Target: a density of 3.40 g/cm³ for As2Se3S11 (P-1), within 0.01 g/cm³. Setting varied: strain along [001] under uniaxial stress. Each run is calculated with PBE+D3(BJ) in VASP 6.6.1. Only the settings -1.6, -0.8, 0, +0.8 and +1.6 % are supported for runs.

Starting at 0 %, the run returns 3.42 g/cm³. The result is too high, and because stretching a crystal usually lowers its density, the search moves to +0.8 %. This run gives 3.40 g/cm³. This value is close enough to the target, and the search stops here.